# Locating the share of Zn replaced by Mg at which Zn3CdSeS3 (R3m) reaches a target lattice parameter a

For Zn3CdSeS3 (R3m), we vary the share of Zn replaced by Mg until the lattice parameter a matches 8.08 Å within 0.02 Å. All runs use WC in SIESTA 5.4.2. The available settings are limited to 0, 33.3, 66.7 and 100 %.

The search begins at 0 %, which gives 7.84 Å. The result at the extreme setting lies below the target, which leaves settings on a single side. Of these, 66.7 % is the next to run, and it returns 8.07 Å. This value is within the tolerance, which ends the search.